# Which strain along [001] under uniaxial stress gives W2MoSi6 (C222) the required maximum zone-centre phonon frequency without LO shift

The task is to find the strain along [001] under uniaxial stress at which the maximum zone-centre phonon frequency without LO shift of W2MoSi6 (C222) reaches 436.7 cm⁻¹, within 0.8 cm⁻¹. PBEsol calculations in VASP 6.6.1 provide the answer. The available runs cover -1.5, -1, -0.5 and 0 % and no settings in between.

The first run, at 0 %, gives 420.8 cm⁻¹. The search opens at the extreme end of the range, and the result there is too low. That leaves settings on one side only. We run -1 % next and obtain 431.4 cm⁻¹.

From the last two runs, a linear estimate gives about -1.50 %. The closest setting is -1.5 %, and it gives 436.9 cm⁻¹. The result lies within the tolerance, which ends the search after three runs.

The following table collects all runs from this study in the order they were carried out.

| strain (%) | max. phonon at Γ, no LO shift (cm⁻¹) |
|---|---|
| 0 | 420.8 |
| -1 | 431.4 |
| -1.5 | 436.9 |